This search varies the biaxial strain in the (100) plane for Sr2NbRuO6 (P4/mmm). The target volume per atom is 12.78 Å³, within 0.02 Å³. Each run is a calculation with PBEsol in VASP. Only the settings 0, +0.8, +1.6 and +2.4 % can be computed.

Run 1 is at 0 %. It gives 12.50 Å³.

The value so far is too low. Since stretching a crystal usually gives it more volume, the next setting is +1.6 %. It gives 12.79 Å³.

This lies within the tolerance. The search is complete after two runs.

Interpolating between runs, the setting for exactly 12.78 Å³ is about +1.545 %.